Adjusting biaxial strain in the (001) plane to reach a target phonon-limited hole mobility at 300 K for AlSb (zinc blende)

Search over biaxial strain in the (001) plane for AlSb (zinc blende): the phonon-limited hole mobility at 300 K should come to 1589 cm²/(V s) within 60 cm²/(V s). Calculations: PBEsol, Quantum ESPRESSO 7.5. The mobility also draws on other calculations: HSE06 bands from VASP, and GGA electron–phonon couplings from Quantum ESPRESSO. The available settings are 0, +1.5, +3 and +4.5 %, and no runs can be made at other values.

Initial setting 0 % gives 464 cm²/(V s). First run at an extreme setting: the value is too low. All remaining settings lie on one side of it. Next is +3 %, with a result of 1376 cm²/(V s).

Continuing in the same direction to +4.5 % gives 1607 cm²/(V s). This is within the tolerance, so the search ends. An interpolation between runs gives about +4.38 % for exactly 1589 cm²/(V s).